Using VASP 6.6.1 with PBEsol, a series of runs is made to locate the strain along [0001] under uniaxial stress at which the maximum zone-centre phonon frequency without LO shift of YAlO3 (R-3c) matches 763 cm⁻¹ to within 1 cm⁻¹. Calculations can be run only at the following settings: -3.6, -2.4, -1.2 and 0 %.

A first calculation at -1.2 % returns 770 cm⁻¹. The value is too high. With only one point there is no indication of direction, so a second run follows at 0 %, giving 763 cm⁻¹. The result is within tolerance, which concludes the search.